**Search over strain along [1-100] under uniaxial stress for the transverse strain of Cs2O (R-3m)**

This section finds, by PBE calculations in CP2K 2026.2, the strain along [1-100] under uniaxial stress at which the transverse strain of Cs2O (R-3m) comes within 0.08 % of -0.74 %. Calculations are available only at -3, -1.5, +1.5 and +3 %.

At +1.5 %, the calculation yields -0.38 %.
It is known that a crystal that is stretched in one direction usually shrinks across it. As the value so far is too high, the search continued with +3 %. The result was -0.75 %.
This meets the target within the tolerance. No further runs were made.